At which pressure does the lattice parameter a of SrSc2PbO6 (P4/mmm) reach 4.04 Å, within 0.01 Å? Calculations with PW91 in SIESTA 5.4.2 answer this. Calculations can be done at 0, 3, 6 and 9 GPa and at no other setting.

A first calculation at 0 GPa yields 4.14 Å. It is known that pressure usually shortens the lattice parameters. With the current value too high, the search continues at 6 GPa, which yields 4.08 Å. By a linear estimate from the last two runs, the target lies at about 10.0 GPa. The next run is at 9 GPa, the nearest available setting, and gives 4.05 Å. This agrees with 4.04 Å to within the tolerance, and the search is complete.